The task is to find, among 13 crystals that contain manganese, a crystal with a Fermi velocity of 8.6 ×10⁵ m/s, within 0.2 ×10⁵ m/s. We calculate the Fermi velocity for one candidate after another, with r2SCAN in VASP. From earlier calculations, the mean nearest-neighbour distance of each candidate is already known. The values are listed below.

```
candidate     structure  mean nearest-neighbour distance (Å)
MnCo2Sn         Heusler                               2.5794
MnPd2Sn         Heusler                               2.7695
MnCo2Pb         Heusler                               2.6339
MnAg2Si         Heusler                               2.7550
MnFe3        Cu3Au type                               2.6244
MnAs          NiAs type                               2.5914
MnNiRhGe          F-43m                               2.5700
MnFe3              Pmm2                               2.3885
MnAgSi     half-Heusler                               2.6000
MnAlCo2         Heusler                               2.4515
MnAu3        Cu3Au type                               2.8964
MnFePdPt           P4mm                               2.6515
MnCoPdPt           Pmmm                               2.6578
```

To choose among the candidates, we use a trend seen in earlier results for crystals that contain manganese: those with a larger mean nearest-neighbour distance mostly show a higher Fermi velocity.

We begin with MnFe3 (Pmm2), which gives 3.1 ×10⁵ m/s. That lies below the target, so we look for a larger mean nearest-neighbour distance. The choice is MnCoPdPt, whose mean nearest-neighbour distance is 2.6578 Å, and the result is 4.4 ×10⁵ m/s. We are below the target, and a crystal with a larger mean nearest-neighbour distance comes next: MnAu3, at 2.8964 Å. Its result is 9.0 ×10⁵ m/s. Since the value is too high, the next candidate should have a smaller mean nearest-neighbour distance. We take MnPd2Sn, with 2.7695 Å, which gives 8.3 ×10⁵ m/s. So the search ends without a match. Taking the results so far together with the rule that guided the search, the crystal we want should have a mean nearest-neighbour distance between 2.7695 Å and 2.8964 Å, yet none of the candidates we have not tried falls in that range. The closest we came was MnPd2Sn, at 8.3 ×10⁵ m/s.